Search over share of W replaced by Ti for a target formation energy in W3MoTe3Se4S (Pm)

For W3MoTe3Se4S (Pm), we look for the share of W replaced by Ti that gives a formation energy of −0.64 eV/atom within 0.02 eV/atom, using PBE+D3(BJ) calculations in VASP 6.6.1. Runs are possible only at 0, 33.3, 66.7 and 100 %, and the search therefore stays within this set.

We start at 33.3 % and obtain −0.53 eV/atom. This is too high, and one run does not show which way to go, so we make a second run at 100 %. It gives −0.77 eV/atom. From a linear estimate through the last two points, the target lies at about 64 %. At the nearest setting, 66.7 %, we find −0.64 eV/atom. With this result inside the tolerance around the target of −0.64 eV/atom, the search concludes after three runs.

The table that follows gives the complete list of runs, ordered as we perform them.

| share replaced (%) | formation energy (eV/atom) |
|---|---|
| 33.3 | −0.53 |
| 100 | −0.77 |
| 66.7 | −0.64 |